**Effect of biaxial strain in the (001) plane on the mean nearest-neighbour distance of ZnCd2Se3 (I-4m2)**

The question is which biaxial strain in the (001) plane brings the mean nearest-neighbour distance of ZnCd2Se3 (I-4m2) to 2.6020 Å, within 0.0010 Å. It is answered with PET-OMat-S in UPET 0.3.1. Values are available at 0, +1, +2 and +3 %. Other settings have no entries.

The first run, at 0 %, gives 2.5950 Å.

The last value was too low. It is known that stretching a crystal usually moves its atoms apart. The next run therefore uses +1 %, and the result is 2.6016 Å.

That is within the tolerance. In total the search took two runs.